The target is a maximum zone-centre phonon frequency without LO shift of 807.1 cm⁻¹ for TiSiC2 (P3m1), with a tolerance of 3.0 cm⁻¹. The pressure is varied, and each setting is calculated with PBE in Quantum ESPRESSO 7.5. Only the values 0, 3, 6, 9 and 12 GPa can be sampled in the calculations.

The first run, at 0 GPa, gives 792.6 cm⁻¹. Run one used the outermost setting, and the value came out too low. The remaining settings are all on one side. The search moved to 6 GPa. This run gave 822.6 cm⁻¹. A linear estimate from the last two runs puts the target near 2.9 GPa. The closest setting is 3 GPa. It gives 807.9 cm⁻¹. This is within the tolerance of the target. The search ends here.